### Matching a required Debye temperature within a set of crystals of space group C2/m

Among 10 crystals of space group C2/m, one is sought whose Debye temperature equals 633.3 K within 20.0 K. The candidates are calculated one after the other with MACE-MPA-0 in MACE.

For each candidate, the mean nearest-neighbour distance has already been calculated. The values are as follows.

| candidate | mean nearest-neighbour distance (Å) |
|---|---|
| Zr7HfN8 | 2.276 |
| HfCu2Se3 | 2.460 |
| Ta2VMoC4 | 2.159 |
| MnPb2S3 | 2.816 |
| Ni3Pd2 | 2.548 |
| La2AlGaO6 | 2.029 |
| Fe3Pt2 | 2.617 |
| Pb6Se5S | 3.064 |
| Cs2CuAuO2 | 2.268 |
| Al4GeO8 | 1.814 |

The choice is guided by earlier results for crystals of space group C2/m: where the mean nearest-neighbour distance is larger, the Debye temperature mostly takes a smaller value. The first candidate is Pb6Se5S, whose Debye temperature comes out as 180.2 K. Since the value is too low, a candidate with a smaller mean nearest-neighbour distance is chosen, namely Zr7HfN8 (2.276 Å). The calculation gives 580.3 K. The last two results, joined by a straight line, point to a mean nearest-neighbour distance of about 2.172 Å. The nearest candidate left is Ta2VMoC4 (2.159 Å), which gives 622.8 K. The result matches the target of 633.3 K within the tolerance, so this crystal is the one looked for, found after three runs.